Locating the biaxial strain in the (10-10) plane at which SiC (P3m1) reaches a set in-plane stress

Find the biaxial strain in the (10-10) plane for which the in-plane stress of SiC (P3m1) is 7.746 GPa, to within 0.900 GPa. The in-plane stress comes from PET-OMAD-S calculations in UPET. The available settings are -2, -1, +1 and +2 %. There are no runs at any other setting.

Starting point: -1 %, which gives -5.505 GPa. Current value: too low. The physics says that more stretching needs more tensile stress, so the next setting is +1 %, and it yields 4.987 GPa. Same direction, one step further: +2 %, with 9.710 GPa. The results for +1 % and +2 %, two neighbouring settings, lie on either side of 7.746 GPa. Neither is within the tolerance. Closest is +2 %, at 9.710 GPa. Joining the two results with a straight line, the target is reached at about +1.6 %.